### A search among crystals of two elements for a given effective electron mass: progress report

Among 10 crystals of two elements, we want one with an effective electron mass of 0.19 mₑ, accepting a deviation of up to 0.01 mₑ. The candidates are run one by one with TPSS in Quantum ESPRESSO. We did not relax the structures with the same method. They had been relaxed with PBEsol before these calculations. Earlier calculations already give the band gap for every candidate. These values are collected here.

| candidate | structure | band gap (eV) |
|---|---|---|
| CaF2 | fluorite | 7.964 |
| ZnS | wurtzite | 2.492 |
| BeS | wurtzite | 3.776 |
| CdS | wurtzite | 1.418 |
| CsBr | CsCl type | 4.899 |
| BP | zinc blende | 1.372 |
| CuCl | wurtzite | 0.865 |
| CuBr | wurtzite | 0.780 |
| NaH | rock salt | 4.218 |
| MgS | wurtzite | 3.718 |

We let earlier results guide the search. For crystals of two elements, those with a larger band gap have mostly shown a larger effective electron mass. For the first candidate, CdS, the result is 0.14 mₑ. This falls short of the target. A candidate with a larger band gap is needed, and ZnS, with a band gap of 2.492 eV, gives 0.19 mₑ. This is within the tolerance, so this crystal is the one sought.